The study seeks the biaxial strain in the (001) plane at which NaCuO (I4/mmm) has a density of 3.72 g/cm³, within 0.01 g/cm³. We run SevenNet-0 in SevenNet 0.13.0 to find it. Runs are available at -3.6, -2.4, -1.2 and 0 % and at no other setting.

A first calculation at 0 % gives 3.66 g/cm³. It is known that stretching a crystal usually lowers its density. As the present result is too low, the search continues with -2.4 % and finds 3.78 g/cm³. The last two runs define a straight line that hits the target at about -1.2 %. We calculate at the nearest available setting, -1.2 %, which gives 3.72 g/cm³. That meets the target of 3.72 g/cm³ within the tolerance, and the search stops after three runs.